Calculations with PBE in VASP 6.6.1 were made one candidate at a time to find which of 11 crystals of three elements had a mean nearest-neighbour distance of 1.9424 Å, with a tolerance of 0.0400 Å.

Already known for all candidates was the mean atomic mass, as shown in the following table.

| candidate | mean atomic mass (u) |
|---|---|
| Y4P2Te3 (P-43m) | 88.93 |
| AlInBi2 (P-4m2) | 139.94 |
| Co3NiGe4 (R3) | 65.75 |
| Co3Pd3Sn2 (R-3m) | 91.68 |
| LaFeO3 (R-3c) | 48.55 |
| ZrTaC2 (R-3m) | 74.05 |
| KNi2Hg9 (P6/mmm) | 163.48 |
| WMoC (P2_1/c) | 97.27 |
| TlCu2Se2 (I4/mmm) | 97.88 |
| ZnGeO3 (C2/c) | 37.20 |
| Ta3VC4 (C2/m) | 80.23 |

Earlier results for crystals of three elements had shown that those with a higher mean atomic mass mostly had a larger mean nearest-neighbour distance, and this guided the choice.

The first crystal calculated was KNi2Hg9. Its mean nearest-neighbour distance came out at 2.8728 Å.

Since the result was too high, the search moved to ZrTaC2, a crystal with a lower mean atomic mass of 74.05 u. Its value was 2.2724 Å.

The value lay above the target. The next candidate therefore had a lower mean atomic mass: ZnGeO3, with 37.20 u, which gave 1.8132 Å.

A straight line through the last two results put the target at a mean atomic mass of about 47.57 u. Of the candidates left, LaFeO3 came nearest, at 48.55 u, and it gave 2.0926 Å.

The search concluded after four runs without identifying the crystal. The interval from 37.20 u to 48.55 u was where its mean atomic mass should have fallen, as judged from the results and the rule that had directed the search. None of the untried candidates had a value in that range. The closest value recorded was 1.8132 Å, belonging to ZnGeO3.